At which strain along [1-100] under uniaxial stress does TaWC2 (R-3m) have a density of 14.998 g/cm³? We accept a deviation of 0.008 g/cm³. The calculations use MACE-MPA-0 in MACE. Pick the setting from this list: -1.2, 0, +1.2 and +2.4 %. Other values cannot be run.

First we calculate at 0 %. This gives 14.944 g/cm³. The current value is too low. Because stretching a crystal usually lowers its density, the next setting is -1.2 %. This run gives 14.996 g/cm³. That meets the target of 14.998 g/cm³. No more runs are needed.